The aim is to find the share of Mg replaced by Cd at which the maximum zone-centre vibration frequency of CaMg2Sb2 (P-3m1) reaches 285 cm⁻¹, within 6 cm⁻¹. Calculations with PBEsol in VASP 6.6.1 answer this. Calculations could be carried out at 0, 25, 50, 75 and 100 % and at no other settings.

We begin at 75 %. The result is 236 cm⁻¹. The result is below the target. With only one point, the direction is unknown. A run at 50 % gives 247 cm⁻¹. The direction was right, but the step was too small. A run at 25 % goes further and yields 270 cm⁻¹. The last two runs suggest, on a straight line, a setting of about 9 %. The closest available choice is 0 %, which gives 284 cm⁻¹. The tolerance is met, and the search stops after four runs.